# Pressure as a means of setting the minimum direct gap of LiO (P6_3/mmc)

The aim here is to find the pressure for which LiO (P6_3/mmc) has a minimum direct gap of 5.43 eV, within 0.01 eV, using G0W0@PBE calculations in VASP. The calculations start from structures that had been relaxed with PBEsol. Runs are limited to 0, 1.5, 3, 4.5 and 6 GPa, and no intermediate settings are available.

The initial calculation at 0 GPa yields 5.32 eV. A value that is too low at the outermost setting leaves only one direction for the search. The next run therefore used 1.5 GPa, and the value obtained was 5.36 eV. A linear estimate from the last two results places the target near 4.1 GPa. We therefore run at 4.5 GPa, the closest available setting, and obtain 5.43 eV. The deviation from the target is now within the tolerance. In all, three runs were made.